The density of Mg2ZnO3 (I4/mmm) is to be brought to 4.598 g/cm³, within 0.006 g/cm³, by choosing the biaxial strain in the (001) plane. PBEsol calculations in VASP are used. The possible settings are 0, +0.75, +1.5 and +2.25 %. Values between them were not calculated.

The first run, at 0 %, gives 4.728 g/cm³. So far the value was too high. The search moved to +0.75 % because stretching a crystal usually lowers its density. This run gave 4.685 g/cm³. The last two runs define a straight line. It meets the target at about +2.27 %. The next run is at +2.25 %, the nearest setting. The result is 4.598 g/cm³. The result lies within the tolerance. No further runs were needed.

A full list of the runs follows. The table keeps the order in which they were made.

```
strain (%)	density (g/cm³)
0	4.728
0.75	4.685
2.25	4.598
```